The study seeks the biaxial strain in the (001) plane at which Ta (bcc) has a basal-plane Drude plasma energy of 8.87 eV, within 0.03 eV. We run r2SCAN in the unnamed code to find it. Runs are available at -1, -0.5, +0.5 and +1 % and at no other setting.

The search begins at +1 %, which gives 8.68 eV. The opening run at the edge of the range returns a value below the target. That leaves settings on one side only, and −0.5 % comes next, with a result of 8.94 eV.

Because −0.5 % and +1 % give values on either side of the target, we calculate at +0.5 %, between them. It gives 8.77 eV. Settings −0.5 % and +0.5 % are neighbours, and their results enclose the target of 8.87 eV. Neither result lies within the tolerance, so the search stops without a match. The nearest result belongs to −0.5 % (8.94 eV), and a straight line between the two reaches 8.87 eV at roughly −0.09 %.